We want to find the biaxial strain in the (111) plane that brings the mean nearest-neighbour distance of BaTaO3 (cubic perovskite) to 2.1948 Å, give or take 0.0020 Å, using PBEsol in Quantum ESPRESSO. Runs can be done at -2, -1, 0, +1 and +2 %, but not at any setting in between or beyond.

At +1 %, the first result is 2.2110 Å.

The current result is too high. Given that stretching a crystal usually moves its atoms apart, the setting -1 % is the sensible next step, and it yields 2.1960 Å. That is close enough to the target of 2.1948 Å, so the search ends after two runs.